Matching a target effective hole mass among crystals that contain oxygen

Calculations with BEEF-vdW in VASP were made for one candidate after another, to find among 9 crystals that contain oxygen one with an effective hole mass of 4.8 mₑ within 0.1 mₑ. Values of the band gap, taken from earlier calculations, were available for all candidates and are listed below.

| candidate | structure | band gap (eV) |
|---|---|---|
| Sr2SiGeO6 | Pmma | 0.6 |
| CaBiAsO6 | P312 | 1.5 |
| Sr2SiO4 | I4/mmm | 4.2 |
| Sr2Sb2S3O2 | C2/m | 1.2 |
| Lu2TaN3O | Immm | 0.4 |
| CO2 | Pnma | 6.5 |
| NbAlPb2O6 | Fm-3m | 2.7 |
| LuNbO4 | I4_1/a | 3.8 |
| La2TaN3O | Immm | 0.5 |

Since earlier results for crystals that contain oxygen had mostly paired a larger band gap with a larger effective hole mass, this relation was used to pick the next candidate.

The search started with La2TaN3O, for which the result was 0.4 mₑ.

Since the value was below the target, the search moved to a larger band gap with Sr2SiO4, at 4.2 eV, which gave 1.3 mₑ.

This was too low, so a crystal with a larger band gap came next: CO2, with 6.5 eV. It gave 4.8 mₑ.

The result matched the target of 4.8 mₑ within the tolerance, so this crystal was the one sought.